**Density of CdTe (zinc blende) as a function of share of Cd replaced by Hg**

At which share of Cd replaced by Hg does CdTe (zinc blende) attain a density of 7.7 g/cm³, to within 0.1 g/cm³? This was determined from r2SCAN calculations performed with the unnamed code. Calculations are available only at the following settings: 0, 25, 50, 75 and 100 %.

The first run, at 0 %, gives 5.7 g/cm³.

A value below the target at the limiting setting restricted the search to the settings on the opposite side. Accordingly, 50 % was chosen for the second run, and it gave 6.7 g/cm³.

From a linear estimate based on the last two runs, the target should be reached near 100 %. The run at 100 %, the nearest available setting, gives 7.7 g/cm³.

The tolerance is thus satisfied, and the search terminates after three runs.